The task is to find the share of Ge replaced by Hf that brings the formation energy of Si3Ge3N8 (Pm) to -0.69 eV/atom within 0.03 eV/atom. To this end, calculations were performed with PET-OMat-S in UPET. The available settings are limited to 0, 33.3, 66.7 and 100 %, and calculations at intermediate values are not possible.

The initial run was made at 100 % and produced -1.22 eV/atom. The starting setting was the most extreme one available. Its value fell short of the target. Settings on the far side do not exist, so the search moved the other way. With 66.7 %, the value is -1.03 eV/atom. A straight line through the last two runs reaches the target at about 7 %. The nearest available setting is 0 %, which gave -0.62 eV/atom. Since the target falls between the values obtained at 0 % and 66.7 %, an intermediate setting, 33.3 %, was chosen next. The result was -0.77 eV/atom. Between the neighbouring settings 0 % and 33.3 % the result passes the target of -0.69 eV/atom, yet neither setting lies within the tolerance. The nearest result is that of 0 %, namely -0.62 eV/atom. Interpolating linearly, the target would be reached at roughly 16 %.